Here we're looking for the pressure that gives TiN (rock salt) a maximum zone-centre phonon frequency without LO shift of 569.2 cm⁻¹, within 2.0 cm⁻¹. The calculations are done with PBEsol in GPAW 26.7.0. We can only run it at 0, 3, 6, 9 and 12 GPa, so those are the settings to pick from.

Our first run is at 0 GPa, and it comes out at 537.6 cm⁻¹.

Too low on the first try, and that was at the end of the range, so there is nothing further in that direction. We go to 6 GPa, which comes out at 558.8 cm⁻¹.

If you draw a straight line through the last two points, it reaches the target near 8.9 GPa. So we go to 9 GPa, the closest available, and get 568.8 cm⁻¹.

This result meets the target within the tolerance, and with three runs made, we're finished.